At what strain along [001] under uniaxial stress does the band gap of BaP2H4O4 (Ccce) reach 5.560 eV, to within 0.004 eV? We answer this with r2SCAN+D3(BJ) calculations in VASP 6.6.1. Calculations are available only at -1, -0.5, 0, +0.5 and +1 %, so the answer has to be one of these settings.

The first run, at 0 %, gives 5.526 eV. The result lies below the target, and the direction is not yet known, so we add a run at +1 %. It gives 5.480 eV. Since the result moved away from the target, we switch to -1 % on the other side and find 5.568 eV. The target lies between the results at -1 % and 0 %, so the next run is at -0.5 %, between the two. It gives 5.547 eV. Here the search finds no suitable setting. 5.560 eV falls between the results of -1 % and -0.5 %, two neighbouring settings, and both lie outside the tolerance. The closest result is that of -1 %, namely 5.568 eV, and a linear interpolation suggests -0.81 %.